### Searching sheets that contain antimony for a wanted effective electron mass

This search covers 8 sheets that contain antimony. The goal is an effective electron mass of 0.265 mₑ, within 0.010 mₑ. Candidates are calculated one at a time with PBEsol in Quantum ESPRESSO. Previous calculations provide the band gap for all candidates. They are listed in the following table.

```
candidate   band gap (eV)
Hg2Sb2Se5S           0.67
HgSbSe3              0.55
HgSbS3               1.23
HgSbSeS2             1.01
In2SbCl              0.97
In2SbF               0.67
In2SbI               1.07
In2SbBr              1.09
```

We know something about sheets that contain antimony from earlier results. Their band gap and effective electron mass mostly rise together. So a candidate with a larger band gap likely has a larger effective electron mass.

In2SbBr is calculated first. Its effective electron mass is 0.435 mₑ. Too high. We move to a smaller band gap and choose Hg2Sb2Se5S (0.67 eV). The result is 0.154 mₑ. The result is below the target. The next candidate should have a larger band gap. We take In2SbCl, whose band gap is 0.97 eV. It gives 0.267 mₑ. The value agrees with 0.265 mₑ within the tolerance. So this crystal is the one we wanted.